### ZrO2 (P4_2/nmc): biaxial strain in the (001) plane required for a given density

We seek the biaxial strain in the (001) plane that brings the density of ZrO2 (P4_2/nmc) to 5.89 g/cm³, within 0.02 g/cm³, using PBEsol calculations in VASP. Given: calculations can be carried out at 0, +1, +2 and +3 % and at no intermediate or further setting.

The first run is at 0 % and gives 6.15 g/cm³.
The value is too high. Given that stretching a crystal usually lowers its density, the appropriate next setting is +1 %. The run with +1 % gives 6.05 g/cm³.
The linear estimate is about +2.6 %, and the nearest setting available is +3 %. It gives 5.85 g/cm³.
The results at +1 % and +3 % lie on either side of the target. At +2 %, between the two: 5.95 g/cm³.
The target 5.89 g/cm³ falls between the results for +2 % and +3 %, which are adjacent settings. Both miss the tolerance. Closest: +3 %, at 5.85 g/cm³. A straight line between the two results crosses the target near +2.6 %.

Summary of runs in the sequence carried out:

```
strain (%)  density (g/cm³)
0                      6.15
1                      6.05
3                      5.85
2                      5.95
```